The search concerns 11 crystals of three elements. The aim is to find one with a bulk modulus of 71.9 GPa ± 5.0 GPa, calculating the candidates one at a time with GFN1-xTB in tblite 0.8.0. Values of the mean nearest-neighbour distance from earlier calculations are given below for all candidates.

```
candidate	mean nearest-neighbour distance (Å)
In6AsP5 (Pmm2)	2.59
In6As5P (Cm)	2.61
TaSi4C5 (R3m)	1.94
Al8AsP7 (Pmm2)	2.40
FeB3N4 (P-6m2)	1.53
In7P6N (Imm2)	2.49
Ga4SbAs3 (P6_3mc)	2.52
Ti3CN2 (C2/m)	2.08
TaSi5C6 (P3m1)	1.94
Al3AsP2 (P-3m1)	2.55
Si6GeSn5 (P3m1)	2.49
```

The choice is guided by earlier results for crystals of three elements. In these, a larger mean nearest-neighbour distance mostly accompanies a lower bulk modulus. Starting with Ga4SbAs3, the result is 56.7 GPa. Since the value is too low, the search moves to a smaller mean nearest-neighbour distance. Al8AsP7, with 2.40 Å, gives 68.8 GPa. The target was 71.9 GPa. This crystal meets it within the tolerance, so the search stops here.